Here we search among 12 crystals that contain cadmium for one with a maximum zone-centre phonon frequency without LO shift of 154.7 cm⁻¹, within 20.0 cm⁻¹. Each candidate is calculated in turn with MACE-MPA-0 in MACE.

Each candidate comes with a known mean atomic mass, as listed below.

```
candidate    structure  mean atomic mass (u)
CdAu2GeTe4        Amm2                 136.2
CdPdO2            Pmna                  62.7
ZnCd2O3           Immm                  56.4
Nb2Cd3P4         P-43m                  71.9
ZnCdO2          P4/mmm                  52.4
CdCu2SiSeS3         Cm                  55.3
VCdO3           I4/mcm                  42.3
BeCdTeSe          P3m1                  82.0
Cd2AsBr           R-3m                  94.9
Ti2CdHg        Heusler                 102.2
CdSn2TeSe2        Imm2                 105.9
MgCdHg8Se10       P3m1                 126.6
```

Earlier results for crystals that contain cadmium show that those with a higher mean atomic mass mostly have a lower maximum zone-centre phonon frequency without LO shift, and we use this to guide the choice. Starting with MgCdHg8Se10, we get 257.1 cm⁻¹. Too high, so we move to a higher mean atomic mass and try CdAu2GeTe4 (136.2 u). Its result is 151.8 cm⁻¹. With this result inside the tolerance, the search has found its crystal after two runs.